## Finding the right strain along [0001] under uniaxial stress for a chosen density in AlGa5N6 (R3)

We look for the strain along [0001] under uniaxial stress that gives AlGa5N6 (R3) a density of 5.46 g/cm³, within 0.01 g/cm³. Each run is a PBE calculation in VASP. Runs were possible at a fixed set of settings only. These were -1.6, -0.8, 0, +0.8 and +1.6 %.

At 0 %, the calculation gives 5.50 g/cm³. The current value is too high. Here the physics helps, since stretching a crystal usually lowers its density. The next setting is therefore +1.6 %. It gives 5.44 g/cm³. A linear estimate puts the target at roughly +1.07 %. We try +0.8 %, the nearest setting, and get 5.47 g/cm³. The target is reached, and the search ends after three runs.